We have 9 crystals of space group I-4 and want one whose Debye temperature is 268.18 K, give or take 6.00 K. The Debye temperature is calculated with MACE at the MACE-MPA-0 level, one crystal at a time.

Before we begin, it helps to look at the mean nearest-neighbour distance of each candidate, known from earlier calculations.

| candidate | mean nearest-neighbour distance (Å) |
|---|---|
| Ba2WTeO8 | 1.993 |
| Ga5SbP4 | 2.414 |
| AlGaAg2S4 | 2.360 |
| Be2GeSnBi4 | 2.603 |
| BeTeO4 | 1.668 |
| Al2AsPO8 | 1.644 |
| MgZnCd2Se4 | 2.562 |
| BaSrAu4O8 | 2.133 |
| In2CdS4 | 2.513 |

We can use earlier results for crystals of space group I-4 here: those with a larger mean nearest-neighbour distance mostly have a lower Debye temperature, so this guides the choice. The search starts with BeTeO4, for which we obtain 306.66 K. Too high. Following the rule of thumb, we move to a larger mean nearest-neighbour distance and try Ba2WTeO8 (1.993 Å), which gives 267.61 K. That falls within the tolerance, so the search among the crystals is complete.